The mean nearest-neighbour distance of NaBiO3 (R-3) as a function of pressure

For NaBiO3 (R-3), we seek the pressure at which the mean nearest-neighbour distance equals 2.1534 Å within 0.0020 Å, using PBEsol calculations in SIESTA. For reference, the available settings are 0, 1.5, 3, 4.5 and 6 GPa, and no others.

We begin at 0 GPa, which gives 2.1868 Å. A value that is too high calls for a change of setting, and pressure usually brings the atoms closer together. The next choice is 3 GPa, with a result of 2.1630 Å. A linear estimate based on the two most recent runs points to about 4.2 GPa. Running at the nearest setting, 4.5 GPa, gives 2.1529 Å. The value is now close enough to 2.1534 Å, and the search ends after three runs.